Among 11 crystals that contain phosphorus, the one with a volume per atom of 13.0 Å³, within 0.4 Å³, is sought. The volume per atom is calculated with vdW-DF-cx in SIESTA for one candidate at a time.

For all candidates, the mean atomic mass is available in advance, as listed below.

```
candidate     structure  mean atomic mass (u)
In4AsP3            Amm2                    78
CuSi2P3            Imm2                    35
Rb2Hf2Au2PN3       Fmm2                    99
GaAsP2Se6            R3                    68
Ga6AsP5              R3                    54
TiPN3              Amm2                    24
AlIn2P3           P-3m1                    58
GaInSbP              Cm                    84
Ga2In2SbP3         Amm2                    73
Mg3Sb2As2P2       P-42m                    59
GaIn5P6           P-4m2                    69
```

Earlier results for crystals that contain phosphorus show that those with a higher mean atomic mass mostly have a larger volume per atom. This is used to guide the choice of candidates.

A first calculation is made for Mg3Sb2As2P2, yielding 27.4 Å³. A lower mean atomic mass is sought in the next candidate because the last result lies above the target. This leads to TiPN3, with 24 u, which gives 12.9 Å³. This is within the tolerance around the target of 13.0 Å³, so this crystal is the one sought. The search is ended after two runs.